GaAs (zinc blende): density against pressure

Runs with LDA in GPAW 26.7.0 are used to find the pressure at which GaAs (zinc blende) reaches a density of 5.63 g/cm³. A deviation of up to 0.02 g/cm³ is accepted. Calculations can be done for 0, 2, 4 and 8 GPa and for no other setting.

The first run, at 0 GPa, gives 5.38 g/cm³. So far the result is too low. Since pressure raises the density, the next run uses 4 GPa. The result is 5.64 g/cm³. This result meets the target. The search stops after two runs. Between the runs, the interpolated setting for exactly 5.63 g/cm³ is about 3.85 GPa.